The task is to find, among 10 crystals that contain mercury, a crystal whose effective electron mass is 0.08 mₑ, to within 0.01 mₑ. Each candidate is calculated in turn with PBE in CP2K.

The table below lists the band gap of each candidate, taken from earlier calculations.

| candidate | structure | band gap (eV) |
|---|---|---|
| Zn6Hg2SeS7 | P3m1 | 0.73 |
| ZnHgS2 | P3m1 | 0.36 |
| Zn3HgSe2S2 | Pmm2 | 0.55 |
| Zn6CdHgSe8 | Cm | 0.37 |
| Sr2MnHgO4 | P4/mmm | 0.63 |
| Zn3Cd2HgS6 | P3m1 | 0.75 |
| MgHgS2 | R3m | 0.64 |
| MgCd2HgSe4 | Pmm2 | 0.42 |
| CdHgTeS | P2 | 0.39 |
| Cs2CdHgF6 | Fm-3m | 1.71 |

In earlier results for crystals that contain mercury, the band gap and the effective electron mass have mostly risen together, so that a larger band gap usually means a larger effective electron mass. We follow this pattern when choosing the next candidate.

1. For the first candidate, Cs2CdHgF6, the effective electron mass is 0.40 mₑ.
2. This is too high, so a crystal with a smaller band gap comes next: Zn3Cd2HgS6, with 0.75 eV. It gives 0.11 mₑ.
3. Joining the last two results with a straight line points to a band gap near 0.65 eV. The closest remaining candidate is MgHgS2, at 0.64 eV, which yields 0.10 mₑ.
4. A linear estimate from the two most recent results suggests a band gap of roughly 0.42 eV. The closest candidate left is MgCd2HgSe4, at 0.42 eV, which yields 0.06 mₑ.
5. A straight line through the last two results puts the target at a band gap of about 0.53 eV. Of the remaining candidates, Zn3HgSe2S2 comes nearest, with 0.55 eV, and gives 0.08 mₑ.

With this result the search ends: this crystal is the one that was looked for.